So, for ZnTe (wurtzite): which pressure brings its volume per atom to 26.92 Å³, to within 0.10 Å³? We'll work it out with PET-OMAD-S, using UPET. The runs are limited to 0, 1.5, 3 and 6 GPa, with nothing in between.

Starting at 1.5 GPa, we get 27.22 Å³.

We know that pressure lowers the volume per atom. With the current value too high, the sensible next step is 3 GPa, and that gives 26.54 Å³.

The target of 26.92 Å³ lies between the results for 1.5 GPa and 3 GPa, which are neighbouring settings, but neither one is within the tolerance. The closer of the two is 1.5 GPa, at 27.22 Å³. A straight line between the two results would hit the target at about 2.2 GPa.